Finding a crystal with a given minimum direct gap among crystals of three elements

In this exercise, we search 12 crystals of three elements for one with a minimum direct gap of 2.769 eV, to within 0.100 eV. Each candidate is calculated separately with WC in GPAW 26.7.0.

The following table shows the formation energy for all candidates, known from earlier calculations.

```
candidate,formation energy (eV/atom)
ScInN2 (P3m1),-0.86
TaAlFe2 (Heusler),-0.49
ZnCd2F6 (P-3m1),-2.13
Mg4PCl5 (P-62m),-1.50
BaHgTe2 (R-3m),-0.77
MgZnO2 (R-3m),-2.08
Al3P2N (I-4m2),-0.67
BeHgS2 (P6_3mc),-0.52
CaAl2S4 (spinel),-1.32
CsAlS2 (Fd-3m),-1.09
W3MoO12 (I4mm),-2.14
Ba3PbO4 (Amm2),-2.23
```

To choose the next candidate, we use a trend seen in earlier results for crystals of three elements: those with a higher formation energy mostly have a smaller minimum direct gap.

Our first run is for ScInN2, which gives 1.438 eV.

That is too low, so the next candidate should have a lower formation energy: Mg4PCl5, with -1.50 eV/atom. It gives 2.774 eV.

This is within the tolerance, so this crystal is the one we were looking for.